## Finding a crystal with a chosen Debye temperature among crystals of space group Cm

This section searches 10 crystals of space group Cm for a Debye temperature of 298 K within 9 K. Each candidate is calculated in turn with GFN1-xTB in tblite. Earlier calculations give the volume per atom of each candidate, as the following table lists.

| candidate | volume per atom (Å³) |
|---|---|
| Ga6SbAsP4 | 23.676 |
| Al6SbAs4P | 22.074 |
| AlGa3SbAs2P | 24.126 |
| Si10GeSn | 22.830 |
| Ge7Sn | 25.175 |
| Ga3InSbAs3 | 25.409 |
| Si5Ge4SnC2 | 18.959 |
| In3AsP2 | 27.026 |
| Be6Te5Se | 20.705 |
| AlB3P2N2 | 10.490 |

For crystals of space group Cm, earlier results link a larger volume per atom to a mostly lower Debye temperature, and the search relies on this link.

For the first candidate, Si5Ge4SnC2, the calculation yields 408 K. Since the result is too high, the next candidate has a larger volume per atom. We choose Be6Te5Se (20.705 Å³) and obtain 408 K. This is too high, so we turn to a crystal with a larger volume per atom: Ga6SbAsP4, with 23.676 Å³, which gives 323 K. A straight line through the last two results puts the target at a volume per atom of about 24.550 Å³. Of the remaining candidates, AlGa3SbAs2P comes closest, with 24.126 Å³, and gives 278 K. After four runs, the search ends without a match. The results so far and the rule that guides the search place the wanted crystal at a volume per atom between 23.676 Å³ and 24.126 Å³, yet none of the untried candidates falls in this range. The closest result is that of AlGa3SbAs2P, at 278 K.